Finding the share of Co replaced by Ir that gives Co (hcp) a chosen lattice parameter c

We want the lattice parameter c of Co (hcp) to come to 4.456 Å, within 0.020 Å, and ask which share of Co replaced by Ir achieves this. The answer comes from PBE calculations in VASP. The choice is restricted to 0, 25, 50, 75 and 100 %, since these are the only settings at which a run can be made.

Starting at 50 %, we find 4.242 Å. We are below the target, and one run cannot show the way. A second run, at 25 %, gives 4.127 Å.

A linear estimate from the last two runs puts the target near 97 %. The nearest setting we can use is 100 %, and it gives 4.458 Å. This is within the tolerance, and the search ends here after three runs.

The table below lists all runs described above, in the order in which they were carried out.

<table>
<tr><th>share replaced (%)</th><th>c (Å)</th></tr>
<tr><td>50</td><td>4.242</td></tr>
<tr><td>25</td><td>4.127</td></tr>
<tr><td>100</td><td>4.458</td></tr>
</table>